Screening crystals that contain oxygen for a desired formation energy

Among 10 crystals that contain oxygen, a crystal is sought whose formation energy is −2.323 eV/atom, within 0.050 eV/atom. Each candidate is calculated in turn with r2SCAN, using the unnamed plane-wave code.

Known values of the mean atomic mass for the candidates are as follows.

| candidate | mean atomic mass (u) |
|---|---|
| Li2O2 (P6_3/mmc) | 11 |
| TiO2 (baddeleyite) | 27 |
| V2O5 (C2/m) | 26 |
| ZrO2 (cotunnite) | 41 |
| HfO2 (cotunnite) | 70 |
| SrO (zinc blende) | 52 |
| CaO (CsCl type) | 28 |
| TiO2 (Pbcn) | 27 |
| Nb2O5 (C2/c) | 38 |
| V2O5 (Pmmn) | 26 |

For crystals that contain oxygen, previous results indicate that the formation energy is mostly lower where the mean atomic mass is higher. Candidates are chosen accordingly. For the first candidate, TiO2 (Pbcn), the formation energy is found to be −3.325 eV/atom. Since the result is too low, Li2O2 is chosen next for its lower mean atomic mass of 11 u. The result is −1.528 eV/atom. As the value is above the target, V2O5 (C2/m) is tried next, having a higher mean atomic mass (26 u). It yields −2.300 eV/atom. This lies within the tolerance of the target, and the crystal is the one looked for. The search ends after three runs.